The aim is to identify the biaxial strain in the (0001) plane for which AlGaPN (P3m1) exhibits an in-plane stress of 5.0 GPa within 0.5 GPa. The calculations employ LDA as implemented in CP2K. The available runs are restricted to settings of -2, -1, +1 and +2 %.

We begin at +1 %, which gives 2.4 GPa.

The current value is too low. As more stretching needs more tensile stress, the appropriate next setting is +2 %, for which the calculation returned 4.8 GPa.

At +2 %, the result of 4.8 GPa satisfies the target of 5.0 GPa, concluding the search after two runs.